Finding the pressure at which TiTaWN3 (Pm) reaches a target volume per atom

Using rev-vdW-DF2 in CP2K 2026.2, I look for the pressure at which TiTaWN3 (Pm) reaches a volume per atom of 10.014 Å³, within 0.007 Å³. I can run calculations only at the following settings: 0, 1.5, 3 and 4.5 GPa.

At 0 GPa, the result is 10.146 Å³.

My current result is too high, and pressure lowers the volume per atom. I therefore chose 3 GPa and obtained 10.058 Å³.

Fitting a straight line to the last two runs, I expect the target near 4.5 GPa. The run at 4.5 GPa, the nearest option, gives 10.016 Å³.

It matches the target of 10.014 Å³ within the tolerance. Search complete.

The table below lists every run described above, in the order I made them.

```
pressure (GPa)  volume per atom (Å³)
0                             10.146
3                             10.058
4.5                           10.016
```